The target is an ionisation energy of 7.5 eV, with a tolerance of 0.2 eV, and the candidates are 10 films with (100) faces. Their ionisation energy is calculated individually with PW91 in VASP 6.6.1. All calculations use structures relaxed beforehand with PBEsol.

The following table lists the candidates together with their band gap, taken from earlier calculations.

\begin{tabular}{lrrr}
\hline
candidate & crystal structure & film & band gap (eV) \\
\hline
ZrTiO4(100) & Pmma & 9.7 Å & 2.21 \\
Ba2CaB2O6(100) & C2/m & 12.6 Å & 2.96 \\
Sc2AlN3(100) & Cmc2\_1 & 10.6 Å & 0.88 \\
SnO2(100) & rutile & 7.2 Å & 1.70 \\
ZrO2(100) & Pca2\_1 & 10.5 Å & 3.61 \\
SiO2(100) & P4\_12\_12 & 7.6 Å & 5.52 \\
ZrHfO4(100) & P2\_1 & 10.1 Å & 3.42 \\
HfTiO4(100) & I-4m2 & 7.8 Å & 3.01 \\
MgHg2SeS2(100) & I-4m2 & 4.2 Å & 1.50 \\
TiO2(100) & rutile & 11.5 Å & 2.07 \\
\hline
\end{tabular}

Within films with (100) faces, those with a larger band gap have in earlier results mostly shown a higher ionisation energy. The next candidate is chosen with this in mind.

The first calculation, for Sc2AlN3(100), yields an ionisation energy of 2.8 eV.

Too low a result calls for a larger band gap. The candidate ZrO2(100), at 3.61 eV, gives 7.4 eV.

With this result the search among the crystals is complete, after two runs.